At what share of Co replaced by Ir does the density of Co3RuSi8 (Cmmm) come to 8.2 g/cm³, to within 0.1 g/cm³? I looked for it with PBEsol, run in VASP 6.6.1. The settings available to me are 0, 33.3, 66.7 and 100 %, and nothing in between.

The first run, at 33.3 %, gives 6.4 g/cm³.

The result falls short of the target. One run can't tell me which way to move, so I tried 100 % as well. It came out at 8.2 g/cm³.

That is close enough to the target of 8.2 g/cm³, and I stopped there.